Target: an in-plane stress of 3.51 GPa for Al3In3Co2Au2 (Pm), within 0.30 GPa. The biaxial strain in the (001) plane is varied, and each run is calculated with PBE in VASP 6.6.1. Calculations are available only at -2.4, -1.2, +1.2 and +2.4 %.

A first run at -1.2 % gives -1.72 GPa. The value so far is too low. Since more stretching needs more tensile stress, the next setting is +2.4 %, which gives 3.45 GPa. This is within tolerance of the target, 3.51 GPa, and the search ends after two runs.